The band gap of Sc4InN5 (R-3m) should come to 0.324 eV, within 0.009 eV. Runs with PBEsol in VASP search for the biaxial strain in the (0001) plane that gives it. Calculations can be done at -1.5, -0.75, 0, +0.75 and +1.5 % and at no other settings.

At 0 %, the first run gives 0.376 eV.

That is too high, and one run does not show which way to go, so a second run follows at +0.75 %: 0.428 eV.

From the last two runs, a straight line points to about −0.75 %. Running at the nearest setting, −0.75 %, gives 0.320 eV.

This meets the target of 0.324 eV within tolerance, and no further runs are needed.

For reference, here are all runs described above, in the order they were made:

```
strain (%)	band gap (eV)
0	0.376
0.75	0.428
-0.75	0.320
```